Using r2SCAN in GPAW, runs at several settings of biaxial strain in the (0001) plane are made until the mean nearest-neighbour distance of SiGe3 (P3m1) lies within 0.0030 Å of 2.4339 Å. Results can be obtained for -1.5, 0, +1.5 and +3 %, and for no other settings.

The first run, at 0 %, gives 2.4247 Å. Here the value is too low. It is known that stretching a crystal usually moves its atoms apart, so +3 % is chosen next. The run gives 2.4475 Å.

From the last two runs, a linear estimate gives about +1.2 %. Of the settings available, +1.5 % is nearest: 2.4396 Å. As the target of 2.4339 Å sits between the results of the neighbouring settings 0 % and +1.5 % and neither is within the tolerance, no setting fits. +1.5 % is the closer of the two, at 2.4396 Å. Drawing a straight line between the two results, the target would be met at about +0.9 %.

For reference, here are all the runs in the sequence in which they were made.

```
strain (%)	mean nearest-neighbour distance (Å)
0	2.4247
3	2.4475
1.5	2.4396
```